At which biaxial strain in the (0001) plane does the volume per atom of ScTe (NiAs type) reach 24.763 Å³, within 0.030 Å³? I answer this with PBEsol calculations in the unnamed code. Only the following settings can be used for a run: 0, +1, +2 and +3 %.

The first run, at 0 %, gives 24.551 Å³.

So far the result has been too low. Stretching a crystal usually gives it more volume, which is why I chose +1 % for the next run. The result was 24.760 Å³. The search is complete after two runs, as the result falls within the tolerance.